The aim is the biaxial strain in the (001) plane at which LiGeBO4 (I-4) has a volume per atom of 9.954 Å³ (tolerance 0.010 Å³). Runs were done with PBEsol in VASP 6.6.1. There are no runs outside -0.8, 0, +0.8 and +1.6 %, so intermediate settings cannot be checked.

First run, at +1.6 %: 10.196 Å³. The value so far is too high. Since stretching a crystal usually gives it more volume, the next setting to try is +0.8 %, which gives 10.115 Å³.

The last two runs, joined by a straight line, reach the target at roughly -0.79 %. At -0.8 %, the nearest possible setting, the result is 9.958 Å³. The target was 9.954 Å³, and this result is within the tolerance, which ends the search.